The aim is to find the share of Ta replaced by Nb that gives Ta5VN6 (P-6) a density of 7.63 g/cm³, within 0.30 g/cm³. This is worked out with a series of calculations using LDA in VASP. Results can be obtained for 0, 20, 60, 80 and 100 % and nothing in between.

To begin with, a run at 0 % gives 13.40 g/cm³.

The opening run sat at one end of the range of settings, and its value was too high. With only one direction left to explore, we move to 60 %, which produces 10.01 g/cm³.

The step was in the right direction but too short, so we go on to 80 % and get 8.89 g/cm³.

That step went the right way but not far enough, so the next run is at 100 %, further on. It gives 7.75 g/cm³.

This is close enough to the target of 7.63 g/cm³, and the search stops.